The volume per atom of Zn7Se6S (Imm2) depends on the strain along [100] under uniaxial stress. We look for the strain along [100] under uniaxial stress at which it equals 22.582 Å³, within 0.020 Å³. All runs use Stillinger-Weber in LAMMPS 22 Jul 2025. The calculations are limited to the settings -1.2, 0, +1.2 and +2.4 %.

Step 1: run at -1.2 %. The value is 22.274 Å³.

We have a value that is too low. It is known that stretching a crystal usually gives it more volume. That points the search toward +1.2 %. With +1.2 % we obtain 22.483 Å³.

From the last two points, a straight line predicts the target at roughly +2.3 %. We choose +2.4 %, which is closest. The result is 22.587 Å³.

That completes the search. The answer is +2.4 %, with a value of 22.587 Å³, after three runs.